### Picking from crystals of two elements a crystal with the right mean nearest-neighbour distance

Among 12 crystals of two elements, the aim was to find one whose mean nearest-neighbour distance is 2.6962 Å, give or take 0.0300 Å. Each candidate was calculated in turn with r2SCAN+rVV10, using VASP. Here are the candidates with their mean atomic mass, which we already know:

```json
[
  {"candidate": "YN (WC type)", "mean atomic mass (u)": 51},
  {"candidate": "Ge3N4 (P6_3/m)", "mean atomic mass (u)": 39},
  {"candidate": "InBi (P4/nmm)", "mean atomic mass (u)": 162},
  {"candidate": "TaW3 (P2/m)", "mean atomic mass (u)": 183},
  {"candidate": "VTe2 (P6_3/mmc)", "mean atomic mass (u)": 102},
  {"candidate": "WP2 (I4/mmm)", "mean atomic mass (u)": 82},
  {"candidate": "BiAs (R3m)", "mean atomic mass (u)": 142},
  {"candidate": "MgGe2 (rutile)", "mean atomic mass (u)": 57},
  {"candidate": "InSb (P4/mmm)", "mean atomic mass (u)": 118},
  {"candidate": "PtRu3 (Pmm2)", "mean atomic mass (u)": 125},
  {"candidate": "GaS (R-3m)", "mean atomic mass (u)": 51},
  {"candidate": "CrBr3 (R-3)", "mean atomic mass (u)": 73}
]
```

Earlier results for crystals of two elements show that those with a higher mean atomic mass mostly have a larger mean nearest-neighbour distance, and I used that to guide the choice.

For GaS, the first candidate, the mean nearest-neighbour distance came out as 2.3315 Å. Being below the target, this pointed towards a higher mean atomic mass, so I took VTe2 next, with a mean atomic mass of 102 u, and got 2.7127 Å. This crystal fits the target, so no further candidates needed checking.